For Ni2Ge (P6_3/mmc), we vary the pressure until the mean nearest-neighbour distance matches 2.3887 Å within 0.0010 Å. All runs use MACE-MPA-0 in MACE 0.3.16. The available settings are limited to 0, 1.5, 3, 4.5 and 6 GPa.

A first run at 0 GPa gives a value of 2.3958 Å. The current value is too high. Since pressure usually brings the atoms closer together, the next run uses 1.5 GPa and gives 2.3890 Å. This value is within the tolerance, which ends the search.